**Finding the biaxial strain in the (11-20) plane that gives Li3P (P6_3/mmc) the wanted mean nearest-neighbour distance**

We want to find the biaxial strain in the (11-20) plane at which Li3P (P6_3/mmc) has a mean nearest-neighbour distance of 2.494 Å, within 0.003 Å. The runs are done with r2SCAN in GPAW 26.7.0. Keep in mind that calculations are available only at -1, 0, +1 and +2 %, so the answer has to be one of these settings.

The first run, at 0 %, gives 2.485 Å. So far the result is too low. Recall that stretching a crystal usually moves its atoms apart. Following that, we try +1 % next and obtain 2.499 Å. We have run out of settings. The results for 0 % and +1 %, two neighbours in the list, bracket the target of 2.494 Å, but each misses it by more than the tolerance allows. The nearer one is +1 % with 2.499 Å. Linear interpolation between the two suggests a value of about +0.6 % would hit the target.